# Dependence of the strain normal to the plane of Mg2Zn3O5 (Cm) on biaxial strain in the (001) plane

For Mg2Zn3O5 (Cm), we seek the biaxial strain in the (001) plane at which the strain normal to the plane comes to 3.2 % within 0.4 %, using rigid-ion Morse calculations in LAMMPS. Calculations are available only at -2.4, -1.2, +1.2 and +2.4 %, so the answer must be chosen from these settings.

The search begins at +2.4 % with a value of -3.8 %. The value so far is too low. Since a crystal that is stretched in a plane usually gets thinner across it, the next run uses -1.2 %, which gives 1.7 %. The last two points, joined by a straight line, meet the target at roughly -2.2 %. The closest available setting is -2.4 %, with a result of 3.4 %. This agrees with the target of 3.2 % within the tolerance, so the search ends after three runs.